To identify a crystal with a maximum zone-centre phonon frequency without LO shift of 341 cm⁻¹ (tolerance 20 cm⁻¹) among 12 crystals that contain aluminium, candidates were calculated sequentially with PBEsol in Quantum ESPRESSO.

Values of mean nearest-neighbour distance for each candidate, from earlier calculations, are listed below.

```
candidate          mean nearest-neighbour distance (Å)
AlCuF4 (P-43m)                                    1.76
Al2Mo (I4/mmm)                                    2.67
ScAlN2 (P-3m1)                                    2.13
AlGa2N3 (Imm2)                                    1.91
AlCuPt2 (P4/mmm)                                  2.63
Sc2AlGa3N6 (P31m)                                 1.94
NbAlO4 (P2_12_12)                                 1.92
AlW3 (Pm-3n)                                      2.55
AlGa2InP4 (P-4m2)                                 2.39
Na2LiAlH6 (Fm-3m)                                 1.93
Sr2NbAlO6 (Fm-3m)                                 2.08
AlCuCl4 (P-42c)                                   2.18
```

The selection uses a trend from earlier results for crystals that contain aluminium: where the mean nearest-neighbour distance is larger, the maximum zone-centre phonon frequency without LO shift is mostly lower.

The search starts with NbAlO4, which gives 821 cm⁻¹. The result exceeds the target. The next candidate has a larger mean nearest-neighbour distance: AlGa2InP4 (2.39 Å), which gives 438 cm⁻¹. From a straight line through the two most recent results, the target lies at a mean nearest-neighbour distance of about 2.51 Å. The next run is therefore AlW3 (mean nearest-neighbour distance 2.55 Å), giving 353 cm⁻¹. This meets the target of 341 cm⁻¹, so the search ends with this crystal after three runs.